We want to find the biaxial strain in the (0001) plane at which MgZnSn2O6 (R3) has a volume per atom of 11.70 Å³, to within 0.04 Å³. The calculations use PBE+D3(BJ) in CP2K 2026.2. Keep in mind that the runs are limited to -2.4, -1.2, 0, +1.2 and +2.4 %.

Our first calculation is at 0 %, and it gives 11.76 Å³.

We are too high at the moment. Recall that stretching a crystal usually gives it more volume. Following that, we try -1.2 % next, which gives 11.58 Å³. So the search ends without a match. Between -1.2 % and 0 % the result crosses 11.70 Å³, yet both results miss the tolerance. We report 0 %, which gives 11.76 Å³, as the closest. A linear estimate puts the target at about -0.4 %.